To find the biaxial strain in the (010) plane at which the volume per atom of AlCu (P-1) comes to 13.563 Å³ (within 0.020 Å³), I ran EAM calculations in LAMMPS. Keep in mind that calculations could only be done for 0, +0.8, +1.6 and +2.4 %.

Starting at 0 %, the result is 13.440 Å³. The value so far is too low. Since stretching a crystal usually gives it more volume, the next setting to try is +0.8 %, which gave 13.565 Å³. That is within tolerance of the target, so the search stops here.